This search looked among 10 crystals that contain phosphorus for one with a band gap of 0.68 eV, within 0.06 eV. Candidates were calculated one after another using PBE in GPAW. Relaxed structures were taken from prior LDA calculations.

Known values of mean atomic mass for the candidates are listed below.

| candidate | structure | mean atomic mass (u) |
|---|---|---|
| MgBe2P2 | P-3m1 | 20.86 |
| CsZnBP2O8 | P-1 | 30.70 |
| K5AuAsP | P6_3mc | 62.29 |
| NaAg2PS4 | I-4 | 49.74 |
| Al6Sb2As3P | Pmm2 | 55.10 |
| AlIn4SbAsP3 | Pm | 77.59 |
| In2SbP | P-4m2 | 95.59 |
| Al4Sb2AsP | Ama2 | 57.17 |
| AlIn5Sb5P | Cm | 103.40 |
| InCuPI | R3m | 84.06 |

Among crystals that contain phosphorus, a higher mean atomic mass mostly went with a smaller band gap in earlier results, and the search made use of this.

The first candidate was AlIn4SbAsP3, with a band gap of 0.00 eV.

The result was below the target, and the next candidate was chosen with a lower mean atomic mass. This was K5AuAsP (62.29 u), which gave 0.69 eV.

This crystal met the target of 0.68 eV and was therefore the one sought.